Aim of these runs: find the pressure at which the volume per atom of AlPO4 (I-4) comes to 10.555 Å³ within 0.300 Å³. Method: PBEsol, program: ABINIT 10.8.3. I can only run the calculations at 0, 4, 8 and 12 GPa.

The first setting I try is 0 GPa. Result: 15.735 Å³. The value so far is too high. Since pressure lowers the volume per atom, I moved to 8 GPa, which gives 11.624 Å³. That moved the right way but not far enough, so I go further, to 12 GPa. It gives 10.596 Å³. That is within the tolerance, so I stop here after three runs.